# Biaxial strain in the (001) plane as a means of setting the maximum atomic spin moment of FeNi (P4/mmm)

This page records a search for the biaxial strain in the (001) plane that brings the maximum atomic spin moment of FeNi (P4/mmm) to 2.464 μB (tolerance 0.008 μB), using PW91 as implemented in FLEUR MaX-R8.1. All calculations start from structures relaxed with PBEsol. Runs can be carried out at -2, -1, 0, +1 and +2 % and at no other settings.

At 0 %, the initial calculation yields 2.582 μB.

The result lies too high, and one run alone does not indicate the direction of change. A second calculation at -2 % yields 2.466 μB. The tolerance is satisfied with this run, which concludes the search after two runs.